# Looking through crystals of space group R-3m for the right density

Target: a density of 5.936 g/cm³, within 0.100 g/cm³, among 12 crystals of space group R-3m. Each candidate is calculated separately with PBEsol in VASP.

Known mean atomic mass for all candidates:

```
candidate  mean atomic mass (u)
Ti2Ni3S2                   48.0
ScAlCO                     25.0
Mo2P2O                     54.0
BaCdF4                     54.3
CdPbTe2                   143.7
Ga2HgSe2                   99.6
ZnCdSe2                    83.9
TiVN2                      31.7
Bi2S3                     102.8
La4Se3                    113.2
Ni2Cu2Ir                   87.3
ZrCoN2                     44.5
```

Among crystals of space group R-3m, a higher mean atomic mass has mostly gone with a higher density in earlier results, so the search uses that as a guide. Bi2S3 goes first and comes out at 7.343 g/cm³. Too high. Going to a lower mean atomic mass, I picked ZnCdSe2 (83.9 u), which gives 6.862 g/cm³. A linear estimate from the two most recent results suggests a mean atomic mass of approximately 47.5 u. The nearest remaining candidate is Ti2Ni3S2, with 48.0 u, which yields 6.124 g/cm³. The last two results, joined by a straight line, point to a mean atomic mass of about 38.9 u. Among the candidates left, ZrCoN2 is nearest, with 44.5 u, and gives 7.571 g/cm³. Against the rule of thumb, ZrCoN2 moved away from the target. Mean atomic mass is a guide, not the whole story. As the last result is too high, we pick ScAlCO, whose mean atomic mass of 25.0 u is lower, and find 3.600 g/cm³. A straight line through the last two results puts the target at a mean atomic mass of about 36.5 u. Among the remaining candidates, TiVN2 comes nearest, at 31.7 u. It gives 5.939 g/cm³. So this crystal is the one, and no further candidates need checking.